At which biaxial strain in the (0001) plane does the volume per atom of ZnSnO3 (R-3) come to 11.37 Å³, within 0.01 Å³? Calculations with rigid-ion Morse, run in LAMMPS, are used to settle this. The available settings are 0, +0.5, +1 and +1.5 %, and runs at any other setting are not possible.

The first run, at 0 %, gives 11.22 Å³.

It is known that stretching a crystal usually gives it more volume. With the value so far too low, the workflow continues on the side this indicates and calculates +1 %, which yields 11.37 Å³. The result is within the tolerance, so the workflow accepts it and stops the search.